The target is a density of 5.09 g/cm³ for GaAs (zinc blende), within 0.07 g/cm³. The corresponding share of Ga replaced by Al is located by a sequence of MACE-MPA-0 calculations in MACE 0.3.16. The available runs are restricted to 0, 25, 50, 75 and 100 %, and no intermediate settings can be computed.

A first calculation at 25 % gives 4.71 g/cm³.

The first result lies below the target, but the direction in which to proceed cannot be inferred from one run. At 50 %, the value is 4.34 g/cm³.

As the previous step increased the distance from the target, the next run is made at 0 %, on the opposite side, with the result 5.08 g/cm³.

This value meets the target of 5.09 g/cm³ within the tolerance, and no further run is needed.

The table below lists every run from the preceding description, ordered by time of execution.

<table>
<tr><th>share replaced (%)</th><th>density (g/cm³)</th></tr>
<tr><td>25</td><td>4.71</td></tr>
<tr><td>50</td><td>4.34</td></tr>
<tr><td>0</td><td>5.08</td></tr>
</table>